## How the uniaxial stress of SiGeO4 (Cmmm) depends on strain along [100] under uniaxial stress: status of the search

This part concerns SiGeO4 (Cmmm). Using PBE calculations in VASP, I search for the strain along [100] under uniaxial stress at which its uniaxial stress is 4.5 GPa, give or take 0.9 GPa. Runs are possible only at -2, -1, +1 and +2 %, so the answer has to come from these settings.

My first calculation was at -2 %. The result is -9.5 GPa.

The value so far was too low. Since more stretching needs more tensile stress, I moved to -1 %, on the side this points to, and obtained -4.6 GPa.

Fitting a line to the last two runs puts the target at about +0.9 %, so I went to +1 % as the nearest setting. It gives 4.2 GPa.

That is close enough to the target of 4.5 GPa, and the search ends here.